We seek the share of Te replaced by S at which the mean nearest-neighbour distance of AlSiTe (R-3m) reaches 2.388 Å within 0.009 Å, using calculations with rVV10 in the unnamed code. The accessible settings are limited to 0, 25, 50, 75 and 100 %.

A first run at 0 % gives 2.526 Å. The first run, at the limit of the available settings, gave too high a value. Only the settings on one side are left, and 50 % is tried next: 2.414 Å. Since the last step fell short, the run at 100 %, further in the same direction, follows and gives 2.352 Å. From a straight line through the last two results, the target lies at about 71 %. We run at 75 %, the nearest setting available, and obtain 2.384 Å. The result matches the target of 2.388 Å within tolerance, and no further runs are needed.